For Li3LaBi2 (P-3m1), the biaxial strain in the (0001) plane is to be found at which the in-plane stress equals -2.1 GPa to within 0.2 GPa. The question is answered by calculations with PBE+D3(BJ), using SIESTA 5.4.2. No settings other than -2, -1, +1 and +2 % were considered in the calculations.

First, a run at -1 % is performed, giving -1.1 GPa. The next run used -2 %, which gave -2.0 GPa. This setting was chosen on the side indicated by physics, since more stretching needs more tensile stress and the preceding value was too high. The deviation from the target is within the tolerance. The search was therefore closed.